Sought here is the strain along [100] under uniaxial stress at which MnPtTe2 (Pmma) attains a density of 10.236 g/cm³, within 0.008 g/cm³, as calculated with PBEsol in VASP. Only the following settings are available for the runs: -1, 0, +1 and +2 %.

At 0 %, the first run gives 10.173 g/cm³. It is known that stretching a crystal usually lowers its density. As the current value is too low, the next setting is −1 %, and it gives 10.234 g/cm³. That is close enough to 10.236 g/cm³, so the search stops after two runs.